For YTaO4 (P-4m2), the pressure is sought at which the lattice parameter c comes to 5.377 Å (within 0.008 Å). Calculations with PW91 in Quantum ESPRESSO 7.5 were used for this. Only a fixed set of settings can be used for the runs, namely 0, 3, 6 and 12 GPa.

Starting at 0 GPa, the result is 5.428 Å.

The value so far is too high. Since pressure usually shortens the lattice parameters, the next run uses 3 GPa, which gives 5.375 Å.

That lies within the tolerance, and no further runs were needed.

If the runs are interpolated, exactly 5.377 Å corresponds to about 2.89 GPa.